Results of the Fermi velocity search over crystals that contain zirconium

Among 10 crystals that contain zirconium, I looked for one with a Fermi velocity of 2.5 ×10⁵ m/s, within 0.2 ×10⁵ m/s, calculating one at a time with optB88-vdW in VASP 6.6.1.

For each candidate, the volume per atom is known from previous calculations:

```
candidate   structure  volume per atom (Å³)
ZrRu        CsCl type                 17.42
Zr3Cu      Cu3Au type                 19.89
ZrSe2        fluorite                 23.98
ZrVC2            R-3m                 10.96
ZrMo        CsCl type                 18.54
ZrN         rock salt                 12.13
ZrRh        CsCl type                 17.82
ZrAlNi2       Heusler                 14.32
ZrC         rock salt                 13.09
ZrTe          WC type                 24.41
```

Among crystals that contain zirconium, a larger volume per atom has mostly gone with a lower Fermi velocity in earlier results. That steered which candidate I picked next. ZrMo came first and gave 4.5 ×10⁵ m/s. Since the result was too high, I moved to a crystal with a larger volume per atom, ZrSe2 (23.98 Å³), and got 2.5 ×10⁵ m/s. That matches the target of 2.5 ×10⁵ m/s, so the search among the crystals ended here after two runs.